Problem: at which pressure does the Fermi velocity of Ti (bcc) reach 3.182 ×10⁵ m/s, within 0.030 ×10⁵ m/s? I answer this with r2SCAN calculations in VASP. Runs are only possible at 0, 5, 10 and 20 GPa.

The first run, at 0 GPa, gives 3.029 ×10⁵ m/s. Starting from the extreme setting gave a value that is too low, so I move inward to 5 GPa. The result is 3.176 ×10⁵ m/s. I am now within the tolerance of the target and stop after two runs.